On the thickness of a film with (11-20) faces required for a given band gap of Mg2AsI (R3m)

At which thickness of a film with (11-20) faces does the band gap of Mg2AsI (R3m) come to 1.927 eV, within 0.030 eV? Calculations with HSE06@PBE, carried out in GPAW, are used to answer this. Prior to the calculations, each crystal structure had been relaxed with PBE. The settings for which runs can be made are limited to 4.5, 6.7, 8.9 and 11.2 Å. Values between or beyond these cannot be calculated.

The search begins at 6.7 Å, where the result is 2.041 eV.

This value is too high. Since a single run does not show in which direction to move, a second run is made at 4.5 Å. It gives 2.578 eV.

Since the last step went the wrong way, 8.9 Å, on the opposite side, is tried next. The result is 2.032 eV.

The last step went in the right direction but not far enough, so the next run is made further on, at 11.2 Å. It gives 1.927 eV.

This is within the tolerance, and the search ends here.